# Tuning the minimum direct gap of Sr2TlAsI2 (P-6m2) by biaxial strain in the (0001) plane

For Sr2TlAsI2 (P-6m2), we look for the biaxial strain in the (0001) plane that gives a minimum direct gap of 0.707 eV, accepting a deviation of 0.007 eV. The runs are done with CP2K at the PBE level. No settings other than 0, +0.75, +1.5 and +2.25 % can be used for a run.

At 0 %, the first calculation gives 0.610 eV. The first run used a setting at one end of the available range, and its result came out too low. Only settings on one side are left to try, so the next run uses +1.5 %. It gives 0.689 eV. The direction was right, but the step was too short. The next run is at +2.25 %, further on. It gives 0.724 eV. No available setting meets the tolerance. The target of 0.707 eV falls between the results for the neighbouring settings +1.5 % and +2.25 %, yet both miss it by too much. Closest is +2.25 %, which gave 0.724 eV. Interpolating linearly between the two results, the target would be reached at about +1.89 %.